## Searching among crystals of space group P3m1 that contain phosphorus for a chosen density

Among 9 crystals of space group P3m1 that contain phosphorus, I looked for one with a density of 3.4 g/cm³ within 0.2 g/cm³, calculating the density with PBEsol in VASP 6.6.1 for one candidate at a time.

The table below gives the known mean atomic mass of every candidate.

<table>
<tr><th>candidate</th><th>mean atomic mass (u)</th></tr>
<tr><td>Ni2PI</td><td>68.8</td></tr>
<tr><td>TaWMo3P5</td><td>80.8</td></tr>
<tr><td>FeMoSbP</td><td>76.1</td></tr>
<tr><td>BeGeP2</td><td>35.9</td></tr>
<tr><td>AlGaBP3</td><td>33.4</td></tr>
<tr><td>Ni2PBr</td><td>57.1</td></tr>
<tr><td>AlGa2InP4</td><td>50.6</td></tr>
<tr><td>Ni2PCl</td><td>46.0</td></tr>
<tr><td>AlIn2AsP2</td><td>65.6</td></tr>
</table>

Earlier results for crystals of space group P3m1 that contain phosphorus show that those with a higher mean atomic mass mostly have a higher density. I used this trend to guide the choice of candidates. The first candidate was AlGa2InP4, for which I obtained a density of 3.9 g/cm³. That is too high. Moving to a lower mean atomic mass, I calculated Ni2PCl, whose mean atomic mass is 46.0 u, and found 5.2 g/cm³. With Ni2PCl, the value went the wrong way, despite the rule of thumb. I conclude that the mean atomic mass is not all that counts, and I continued with the remaining candidates. With the result too high, I selected AlGaBP3, which has a lower mean atomic mass of 33.4 u. It yielded 3.2 g/cm³. This matches the target of 3.4 g/cm³ within the tolerance, so the search ended here after three runs.